Using SevenNet 0.13.0 with SevenNet-l3i5, we search for the strain along [001] under uniaxial stress at which the mean nearest-neighbour distance of Mg4Zn3O7 (Cm) comes to 2.126 Å within 0.001 Å. The calculations are limited to a fixed set of settings, namely -3, -1.5, 0, +1.5 and +3 %.

A first calculation at 0 % yields 2.131 Å. It is well established that stretching a crystal usually moves its atoms apart. With the current value too high, the sensible next choice is -1.5 %, and it yields 2.125 Å. This meets the tolerance, and the search ends here, having taken two runs in total.